Screening crystals of space group P4mm that contain oxygen for a given volume per atom

To find which of 9 crystals of space group P4mm that contain oxygen has a volume per atom within 0.200 Å³ of 15.417 Å³, I calculated the candidates in turn with LDA, using VASP 6.6.1. Here are the candidates with their mean atomic mass, which I had beforehand:

\begin{tabular}{lr}
\hline
candidate & mean atomic mass (u) \\
\hline
BaSrHfSnO6 & 61.8 \\
CaTiO3 & 27.2 \\
GeSnO2 & 55.8 \\
CdSnO2 & 65.8 \\
BaTiO3 & 46.6 \\
BaSrPb2O6 & 73.5 \\
Sr2ZrTiO6 & 41.0 \\
MgTiO3 & 24.0 \\
SrTiO3 & 36.7 \\
\hline
\end{tabular}

I chose with one rule in mind: for crystals of space group P4mm that contain oxygen, earlier results show the mean atomic mass and the volume per atom mostly rise together, so a higher mean atomic mass points to a larger volume per atom. The first crystal I calculated was GeSnO2, which gave 14.810 Å³. As the last result was too low, the search moved to a higher mean atomic mass and took BaSrHfSnO6 (61.8 u), giving 13.524 Å³. This didn't follow the rule: BaSrHfSnO6 took me further from the target. Evidently mean atomic mass doesn't decide everything, so I continued. As the last result was too low, the search moved to a higher mean atomic mass and took BaSrPb2O6 (73.5 u), giving 15.469 Å³. So this one fits, and I did not need to look further.